For TiCoSb (half-Heusler), the mean nearest-neighbour distance should reach 2.5087 Å, give or take 0.0020 Å. The setting varied is the pressure, and each run uses r2SCAN in VASP. Runs are available only at the following settings: 0, 2, 4 and 6 GPa.

The search starts at 0 GPa, which gives 2.5349 Å. Going to 2 GPa is the natural next step, because the value is too high and pressure usually brings the atoms closer together. The run at 2 GPa gives 2.5241 Å. The last two runs, joined by a straight line, give an estimate of about 4.9 GPa. The next run therefore goes to 4 GPa, the nearest available setting, giving 2.5143 Å. A linear estimate from the last two runs points to about 5.1 GPa. The run is made at 6 GPa, the nearest available setting, and yields 2.5048 Å. Between 4 GPa and 6 GPa there is no available setting, and neither of them comes within the tolerance of the target. The target, 2.5087 Å, still lies between their two results. The closer of the pair is 6 GPa, at 2.5048 Å, and a straight-line estimate places the target at about 5.2 GPa.